This example shows how to search for the strain along [010] under uniaxial stress that brings the volume per atom of TiSiO4 (P2) to 15.31 Å³, within 0.02 Å³. Each run is a rigid-ion Morse calculation in LAMMPS 22 Jul 2025. We are limited to a fixed set of settings here, namely -1.6, -0.8, 0, +0.8 and +1.6 %, so no other values can be chosen.

We begin at +0.8 %, which gives 15.66 Å³.

So far the value is too high. Since stretching a crystal usually gives it more volume, the next setting to try is -0.8 %, which gives 15.42 Å³.

Fitting a straight line to the last two runs puts the target at about -1.53 %. Running at the nearest available setting, -1.6 %, we obtain 15.30 Å³.

This lies within the tolerance, so the search is finished after three runs.